## Choosing among films that contain indium to match a set band gap

We want to find, among 11 films that contain indium, one with a band gap of 1.901 eV, give or take 0.050 eV. Candidates are calculated one after another with r2SCAN in VASP. The table below lists the mean nearest-neighbour distance for each candidate, taken from earlier calculations.

\begin{tabular}{lrrr}
\hline
candidate & crystal structure & film & mean nearest-neighbour distance (Å) \\
\hline
Sc4InN5(010) & Immm & 6.8 Å & 2.2212 \\
GaIn2P3(010) & Imm2 & 6.1 Å & 2.4461 \\
In2Ni3Sb2(001) & C2/m & 9.9 Å & 2.5197 \\
AlIn2Sb2As(010) & Imm2 & 19.8 Å & 2.6319 \\
Al2InSb2As(010) & Cm & 6.6 Å & 2.5564 \\
InCuTe2(110) & I-42d & 4.5 Å & 2.5852 \\
InCuSe2(110) & I-42d & 8.2 Å & 2.4172 \\
AlInO3(10-10) & P6\_3/mmc & 8.5 Å & 1.9016 \\
InNi3Bi(11-20) & P-6m2 & 6.4 Å & 2.5238 \\
LaInPt(10-10) & P-62m & 19.8 Å & 2.9168 \\
Al2In(11-20) & CdI2 type & 6.0 Å & 2.8287 \\
\hline
\end{tabular}

The choice is guided by earlier results for films that contain indium, in which candidates with a larger mean nearest-neighbour distance mostly have a smaller band gap.

Starting with InNi3Bi(11-20), the result is 0.000 eV. The result is too low. Choosing a smaller mean nearest-neighbour distance, we take Sc4InN5(010), whose mean nearest-neighbour distance is 2.2212 Å, and get 1.102 eV. The last two results, taken on a straight line, reach the target at a mean nearest-neighbour distance of approximately 2.0018 Å. The candidate closest to this value is AlInO3(10-10) (1.9016 Å), for which the result is 1.913 eV. This is within tolerance. The answer is AlInO3(10-10), with a value of 1.913 eV, found after three runs.